For Cs5Sr2Sb3 (I4/mmm), the question is which share of Sb replaced by Bi gives a maximum zone-centre vibration frequency of 111 cm⁻¹, to within 1 cm⁻¹. It is answered with PET-OMat-S+D3(BJ) calculations in UPET 0.3.1. The available settings are limited to 0, 33.3, 66.7 and 100 %.

The first run, at 33.3 %, gives 118 cm⁻¹. This is too high, and one run does not show which way to move, so a second run is made at 100 %. It gives 111 cm⁻¹. This is within the tolerance, so the search ends.